To determine the biaxial strain in the (0001) plane that gives WC (R3m) a volume per atom of 9.778 Å³ (within 0.020 Å³), I performed calculations with LDA in GPAW. Calculations are available only at the following settings: -3.6, -2.4, -1.2 and 0 %.

I started the search at 0 %, where the value comes out as 10.073 Å³. The value so far is too high. Since stretching a crystal usually gives it more volume, I move to -1.2 %, which gives 9.922 Å³. From the last two runs, a linear estimate puts the target at roughly -2.3 %. At -2.4 %, the nearest available setting, the result is 9.767 Å³. The result falls within the tolerance, and three runs were enough to reach it.